The minimum direct gap of CuSbPCl (P3m1) is to be brought to 0.684 eV, within 0.004 eV, by adjusting the biaxial strain in the (0001) plane. All runs use LDA in VASP. The admissible settings are limited to -2.25, -1.5, -0.75 and 0 %.

At -1.5 %, the initial calculation yields 0.711 eV. A second run is needed to find the direction, the first value being too high. It is made at -2.25 % and gives 0.686 eV. The value is sufficiently close to the target of 0.684 eV, and the search is complete after two runs.